The question addressed was at which biaxial strain in the (0001) plane the mean nearest-neighbour distance of Y3AlO6 (R3) attains 2.0588 Å, within 0.0010 Å. It was answered by CHGNet 0.3.0 calculations performed with the chgnet package. No runs can be carried out except at -1.6, -0.8, 0, +0.8 and +1.6 %.

At 0 %, a value of 2.0520 Å was obtained in the first run. So far the result is too low. It is known that stretching a crystal usually moves its atoms apart. Accordingly, +0.8 % is chosen as the next setting, and 2.0588 Å is obtained. The target of 2.0588 Å is thus met within the tolerance, and the search is ended after two runs.